The target is a strain normal to the plane of 1.38 % for InGaZnO4 (R3m), with a tolerance of 0.20 %. The setting to be varied is the biaxial strain in the (0001) plane. All runs use PBE in VASP 6.6.1. The choice of setting is limited. A run can be made at -1.6, -0.8, +0.8 and +1.6 % only.

A first calculation at +0.8 % yields −0.75 %. The current value is too low. We recall that a crystal that is stretched in a plane usually gets thinner across it. This points to −0.8 % as the next setting, and the calculation gives 0.75 %.

Drawing a straight line through the last two points, we expect the target near −1.47 %. The run at −1.6 %, the nearest setting, gives 1.49 %. At −1.6 %, the result of 1.49 % is acceptable. The search is complete.